Selecting among crystals with the rock-salt structure by shear modulus

We seek, among 8 crystals with the rock-salt structure, a crystal whose shear modulus is 42.6 GPa, to within 2.0 GPa. Candidates are calculated one after another with LDA in ABINIT 10.8.3.

Previous calculations supply the volume per atom for all candidates. They are listed below.

| candidate | volume per atom (Å³) |
|---|---|
| LiH | 7.468 |
| PbO | 16.869 |
| NaF | 11.404 |
| LiF | 7.444 |
| KF | 17.159 |
| RbF | 20.369 |
| BeO | 5.723 |
| BaO | 20.265 |

Among crystals with the rock-salt structure, a larger volume per atom has in earlier results mostly gone together with a lower shear modulus. The search draws on this tendency.

For BeO, the first candidate, the calculation yields 182.8 GPa.

The result exceeds the target. We therefore turn to BaO, whose volume per atom of 20.265 Å³ is larger. Its value is 42.0 GPa.

This meets the target of 42.6 GPa within the tolerance. The crystal sought has been found after two runs.